We ask at which biaxial strain in the (111) plane the in-plane stress of AlPt3 (Cu3Au type) reaches −10.6 GPa, within 0.9 GPa, and answer this with calculations using r2SCAN in VASP. Only the settings -2, -1, +1 and +2 % enter the calculations, so the answer must come from among them.

The search starts at +1 %, where the result is 4.1 GPa.
The search now has a value that is too high. Because more stretching needs more tensile stress, it turns to −2 %, and this run produces −10.4 GPa.
This is within the tolerance of the target value, so the search ends.